Which strain along [0001] under uniaxial stress gives Ta2NbCo8Mo (P3m1) a volume per atom of 12.538 Å³, within 0.009 Å³? This is found by calculation, with PBE in GPAW. Calculations are limited to -1.6, -0.8, 0, +0.8 and +1.6 %.

The search begins at 0 %, which gives 12.617 Å³. -0.8 % is tried next because the value so far is too high and stretching a crystal usually gives it more volume. The result is 12.574 Å³. Drawing a straight line through the last two results puts the target near -1.47 %. At -1.6 %, the nearest available, the value is 12.533 Å³. This lies close enough to the target of 12.538 Å³, and the search stops after three runs.